This search looks for the share of Pb replaced by Cd that brings the volume per atom of CsPbF3 (cubic perovskite) to 20.1 Å³, with a tolerance of 0.2 Å³, using PW91 calculations run in SIESTA 5.4.2. We were able to run the calculations at 0, 33.3, 66.7 and 100 %, and at no other settings.

Starting at 0 %, we obtain 23.5 Å³. The starting setting was at one end of the range, and the value it produced is too high. This leaves only settings on one side to try. We therefore continue with 33.3 %, which yields 21.7 Å³. Based on a linear estimate through the last two runs, the target should lie at about 63 %. At 66.7 %, the nearest available setting, the result is 20.2 Å³. The result is close enough to the target of 20.1 Å³, and the search stops after three runs.